This search looks for a crystal with a minimum direct gap of 3.10 eV, within 0.10 eV, among 16 crystals of two elements. The minimum direct gap is calculated with PBEsol in CP2K 2026.2, one candidate at a time. Earlier calculations give the formation energy for every candidate. They are listed below.

```
candidate  structure  formation energy (eV/atom)
SnO2          P6_222                       -1.04
In2O3           C2/m                       -1.52
AlAs        wurtzite                       -0.42
CdS2            Pa-3                       -0.38
GeO2          P3_221                       -1.54
GeO2          P3_121                       -1.54
SiC2            Imm2                        0.19
MgO             R-3m                       -2.69
SrC2          I4/mmm                        0.08
SnC             P3m1                        0.92
Si3N4          Fd-3m                       -1.18
HfO2          rutile                       -3.68
Si5Ge           P3m1                        0.02
HfO2        P4_2/nmc                       -3.70
BaF2        fluorite                       -3.87
TiO2          P3_221                       -3.00
```

For crystals of two elements, earlier results show a trend. Where the formation energy is higher, the minimum direct gap is mostly smaller. The choice of candidates follows this trend.

The first calculation is for SnO2. The minimum direct gap is 1.71 eV. The result lies below the target. The search moves to a lower formation energy. The next candidate is MgO, with -2.69 eV/atom. It yields 3.99 eV. The value is too high. GeO2 (P3_221) is calculated next, because its formation energy of -1.54 eV/atom is higher. The result is 3.10 eV. Its result matches the target of 3.10 eV within the tolerance. This crystal is the one sought.